Search over share of Se replaced by Te for a target shear modulus in ZnBe3Se3S (R3m)

The task is to find the share of Se replaced by Te at which the shear modulus of ZnBe3Se3S (R3m) reaches 37.6 GPa, within 0.4 GPa, using PBE calculations in the unnamed code. Runs are possible at 0, 33.3, 66.7 and 100 % only, so the answer has to be one of these settings.

The search begins at 0 %, with a result of 46.2 GPa.

Starting at the edge of the range produced a result that was too high. The search therefore continues on the one remaining side with 33.3 %, for which the calculation gives 42.5 GPa.

From a linear estimate through the last two runs, the target lies near 77 %, so the next run is at 66.7 %, the closest setting available. It gives 39.7 GPa.

Drawing a straight line through the last two results puts the target at about 92 %. Of the available settings, 100 % is nearest, and it gives 37.5 GPa.

This is within the tolerance, and the search ends after four runs.